We search for the biaxial strain in the (010) plane that brings the band gap of Si2SnO6 (C2) to 4.966 eV ± 0.007 eV. All runs use HSEsol in VASP 6.6.1. Structures were taken from an earlier relaxation with PBE. Runs are possible only at -2.4, -1.2, 0, +1.2 and +2.4 %.

The first run, at −2.4 %, gives 5.058 eV.
The first run was at an end of the available range, and the result came out too high. This leaves settings on one side only. The next choice is 0 %, which gives 5.011 eV.
Drawing a straight line through the last two results gives about +2.3 %. At +2.4 %, the nearest setting, the result is 4.910 eV.
A straight line through the last two runs reaches the target at about +1.1 %. The nearest available setting is +1.2 %. It gives 4.969 eV.
The target is met within the tolerance, and the search is complete.